At which biaxial strain in the (001) plane does the minimum direct gap of C (diamond) come to 5.47 eV, within 0.01 eV? Runs with PBEsol in Quantum ESPRESSO were made to find out. The set of settings was fixed in advance at -2.25, -1.5, -0.75 and 0 %, so runs could be made at these values only.

A first run at 0 % gave 5.57 eV. After the first run at an extreme setting gave a value that was too high, the search was limited to settings on one side. The result for -0.75 % was 5.52 eV. A straight line through the last two runs reached the target at about -1.50 %. The nearest setting available, -1.5 %, gave 5.47 eV. That met the target of 5.47 eV within the tolerance, so the search stopped.

The following table lists the runs in the order they were made.

| strain (%) | minimum direct gap (eV) |
|---|---|
| 0 | 5.57 |
| -0.75 | 5.52 |
| -1.5 | 5.47 |